# Finding a crystal with a wanted change in volume per atom among point defects in crystals that contain boron

The task is to pick from 11 point defects in crystals that contain boron the one whose change in volume per atom is −1.103 %, to within 0.200 %. Each candidate in turn is calculated with r2SCAN, using the unnamed code.

The table below shows the distance to the site's neighbours of each candidate, as found in earlier calculations.

```
candidate  crystal structure                      defect  mean distance to neighbours (Å)
Mo3B2                 P4/mbm  Cr-doped, cell of 30 atoms                           2.5832
FeCo3B4                   Pm  Mn-doped, cell of 32 atoms                           2.1556
AlB2                  P6/mmm  Ge-doped, cell of 24 atoms                           2.4567
TiB2                  P6/mmm                    4.17% Nb                           2.4020
UReB4                   Cmmm  Nb-doped, cell of 24 atoms                           2.7521
TaB2                  P6/mmm  Ti-doped, cell of 24 atoms                           2.4076
MoB2                    R-3m  Mn-doped, cell of 24 atoms                           2.2908
ScB2                  P6/mmm   P-doped, cell of 24 atoms                           1.9439
RuB2                    Pmmn   C-doped, cell of 24 atoms                           1.6430
B                       R-3m  Sn-doped, cell of 48 atoms                           2.1474
BaB6                   Pm-3m                    2.08% Cl                           2.2766
```

Earlier results for point defects in crystals that contain boron link the two properties: a larger distance to the site's neighbours usually means a smaller change in volume per atom. We use this to choose.

We start with BaB6 with 2.08% Cl, which gives 2.066 %.

That is too high. So we take a crystal with a larger distance to the site's neighbours: Nb-doped UReB4, at 2.7521 Å. It gives −2.127 %.

A straight line through the last two results puts the target at a distance to the site's neighbours of about 2.6360 Å. The closest remaining candidate is Cr-doped Mo3B2, at 2.5832 Å. It gives −1.232 %.

This crystal fits. No further candidate is needed.